At which share of Se replaced by Te does the lattice parameter b of SiSnSe2S2 (single layer) come to 6.26 Å, within 0.03 Å? Calculations with PBE in GPAW 26.7.0 answer this. Only the settings 0, 25, 50, 75 and 100 % are available for this search.

At 100 %, the first calculation gives 6.77 Å. The first result, from a setting at the end of the range, lies above the target. The remaining settings all lie on one side, and the search picks 75 % from them. This run returns 6.70 Å. The last step moved the right way but not far enough, so the next run goes further, to 50 %. It gives 6.64 Å.

Continuing the same way, the search tries 25 %, which yields 6.42 Å. The last two runs, joined by a straight line, point to about 7 %. The search takes 0 %, the nearest available, and obtains 6.27 Å. This lies within the tolerance, so the search stops here.